Here we search for the biaxial strain in the (001) plane that brings the volume per atom of BN (zinc blende) to 5.7 Å³ within 0.1 Å³, using PBEsol in VASP 6.6.1. Keep in mind that runs are possible only at -1.5, 0, +1.5 and +3 %.

Our first calculation is at +1.5 %. It gives 6.0 Å³. So far the result is too high. We know that stretching a crystal usually gives it more volume, and this tells us which side to move to. The next setting is 0 %, and it gives 5.9 Å³. Right direction, not yet far enough. Going on to -1.5 % gives 5.7 Å³. Since this lies within the tolerance, we stop here.